Determination of the share of Ga replaced by In that yields a target mean nearest-neighbour distance in Ga4Sb3P (Amm2)

The target is a mean nearest-neighbour distance of 2.5230 Å for Ga4Sb3P (Amm2), within 0.0100 Å. The corresponding share of Ga replaced by In is located by a sequence of MACE-MPA-0 calculations in MACE. Within the present scheme, calculations are possible exclusively at 0, 25, 50, 75 and 100 %.

A first calculation at 25 % gives 2.5588 Å. The first result lies above the target, but the direction in which to proceed cannot be inferred from one run. At 75 %, the value is 2.6960 Å. As the previous step increased the distance from the target, the next run is made at 0 %, on the opposite side, with the result 2.5291 Å. With this result inside the tolerance, the search ends.